Searching crystals of three elements for a given formation energy

Which of 9 crystals of three elements has a formation energy of -0.71 eV/atom, within 0.08 eV/atom? I worked through them one at a time with PBE calculations in the unnamed plane-wave code.

Earlier calculations give the mean nearest-neighbour distance of each candidate, listed in the table below.

| candidate | structure | mean nearest-neighbour distance (Å) |
|---|---|---|
| WMoO6 | Cmmm | 1.911 |
| Mg3Sn2O5 | Immm | 2.100 |
| AlCuAg | I4mm | 2.622 |
| Ga3InAs4 | Cm | 2.510 |
| Ta2Si3Ge | F222 | 2.549 |
| Ta2CrB2 | P4/mbm | 2.180 |
| GeSnTe2 | Cm | 2.948 |
| YNbO4 | Cmmm | 2.035 |
| SiGe2Sn | Imm2 | 2.498 |

Among crystals of three elements, a larger mean nearest-neighbour distance has mostly gone with a higher formation energy in earlier results. I relied on that when picking candidates. The first candidate is SiGe2Sn, and its formation energy comes out as 0.08 eV/atom. This is too high, so a crystal with a smaller mean nearest-neighbour distance is next: Ta2CrB2, with 2.180 Å. It gives -0.71 eV/atom. So this crystal is the answer, after two runs.